The mean nearest-neighbour distance of Ti2TeSe3 (P3m1) is to be brought to 2.5865 Å, within 0.0006 Å, by choosing the biaxial strain in the (0001) plane. PBE+D3(BJ) calculations in GPAW 26.7.0 are used. Runs can be made at -1, -0.5, 0, +0.5 and +1 % only.

The search starts at +1 %. This gives 2.5987 Å. The last result was too high. In general, stretching a crystal usually moves its atoms apart. This led to 0 % as the next setting, with a result of 2.5914 Å. By a linear estimate, the target lies at about -0.67 %. The run is made at -0.5 %, the nearest possible setting. It yields 2.5881 Å. The value moved toward the target but did not reach it. So -1 % is tried next. It gives 2.5851 Å. The search found no setting within the tolerance. The target of 2.5865 Å falls between the results for -1 % and -0.5 %. No setting lies between these two. The best result is that for -1 %, 2.5851 Å. A linear estimate puts the target at about -0.77 %.